Let us find, among 14 crystals of space group P3m1, one whose minimum direct gap is 0.515 eV within 0.100 eV. We calculate the candidates one by one with r2SCAN in GPAW 26.7.0. Earlier calculations give the volume per atom for each candidate, as listed here.

```
candidate   volume per atom (Å³)
La5LuO9                   15.863
MgZn2Se2S                 18.470
ZrHfSnO6                  10.856
YGa5N6                    12.627
MgZn2S3                   20.492
Si5Ge7                    21.683
BaTiTe3                   34.041
Pb3TeSeS                  30.051
Zn4SeS3                   20.224
Mg3Zn3Te5S                29.075
ZnPb2Te2Se                31.297
Mg3HgTe2S2                28.441
MgZnO2                    11.809
MgZnCdSe3                 25.829
```

Earlier results for crystals of space group P3m1 show that those with a larger volume per atom mostly have a smaller minimum direct gap. We use this to guide the choice. First up is La5LuO9, with a result of 4.223 eV. That's above the target. Next is ZnPb2Te2Se, whose volume per atom is larger at 31.297 Å³, and it gives 1.188 eV. Since the result exceeds the target, the next candidate has a larger volume per atom. This is BaTiTe3 (34.041 Å³), which gives 0.531 eV. This crystal meets the target, and we have found it after three runs.